**Target band gap: a search among crystals that contain nitrogen**

Target: a band gap of 2.19 eV, within 0.10 eV, among 12 crystals that contain nitrogen. Candidates are calculated sequentially with HSE06 in VASP. All structures were first relaxed with r2SCAN and then used unchanged in the calculations.

Each candidate's mean atomic mass has already been determined and is shown in the following table.

| candidate | structure | mean atomic mass (u) |
|---|---|---|
| In4PN3 | P6_3mc | 66.53 |
| LaInN2 | P4/mmm | 70.44 |
| ScIn3N4 | Pm | 55.68 |
| Sc3InN4 | P2/c | 38.21 |
| Al3In3Sb2N4 | P3m1 | 60.41 |
| Ga2In5N7 | R3m | 57.97 |
| LaSc6GaN8 | C2/m | 36.90 |
| YInN2 | C2/m | 57.94 |
| Ga3AlN4 | R3m | 36.52 |
| GaAl3N4 | Cm | 25.84 |
| SiC3N4 | Pm | 15.02 |
| TaNO | P2_1/c | 70.32 |

The choice of candidate is guided by earlier results for crystals that contain nitrogen: in these, the mean atomic mass and band gap mostly move in opposite directions, so a higher mean atomic mass points to a smaller band gap. The calculation for Ga3AlN4, the first candidate, yields a band gap of 3.48 eV. Since the value is too high, ScIn3N4 is tried next because of its higher mean atomic mass of 55.68 u. Its result is 1.69 eV. The result lies below the target. We therefore move to a lower mean atomic mass and try Sc3InN4 (38.21 u), which gives 2.21 eV. This crystal meets the target of 2.19 eV, which concludes the search after three runs.